## Screening crystals of space group Im-3m that contain ruthenium for a target shear modulus

Target: a shear modulus of 103 GPa, within 3 GPa, among 11 crystals of space group Im-3m that contain ruthenium. Candidates are calculated sequentially with PBEsol in Quantum ESPRESSO 7.5. Values of mean nearest-neighbour distance from earlier calculations are available for all candidates:

```
candidate  mean nearest-neighbour distance (Å)
Sc4Al3Ru                                  2.86
Sc4AlRu3                                  2.78
Sc3TiRu4                                  2.71
TiRu4Si3                                  2.54
Al3Ru4Si                                  2.56
TiAl3Ru4                                  2.59
ScZr3Ru4                                  2.78
Sc3ZrRu4                                  2.75
Ti3Ru4Si                                  2.60
ScTi3Ru4                                  2.66
AlRu4Si3                                  2.53
```

The search draws on a trend seen in earlier results for crystals of space group Im-3m that contain ruthenium, where a larger mean nearest-neighbour distance mostly comes with a lower shear modulus.

The first candidate is Sc4AlRu3, with a calculated shear modulus of 61 GPa. Since the value is too low, TiAl3Ru4 is tried next because of its smaller mean nearest-neighbour distance of 2.59 Å. Its result is 108 GPa. The last two results, joined by a straight line, indicate a mean nearest-neighbour distance of around 2.61 Å. The closest candidate still available is Ti3Ru4Si (2.60 Å). Its result is 128 GPa. Against the rule of thumb, Ti3Ru4Si takes the value further from the target. Clearly the mean nearest-neighbour distance is not all that matters, and the search goes on. As the value exceeds the target, a crystal with a larger mean nearest-neighbour distance is chosen next. This is Sc3TiRu4, at 2.71 Å, and the result is 76 GPa. A linear estimate from the last two results suggests a mean nearest-neighbour distance of roughly 2.65 Å. The nearest remaining candidate is ScTi3Ru4, at 2.66 Å, which yields 104 GPa. With this result inside the tolerance, the crystal sought has been found.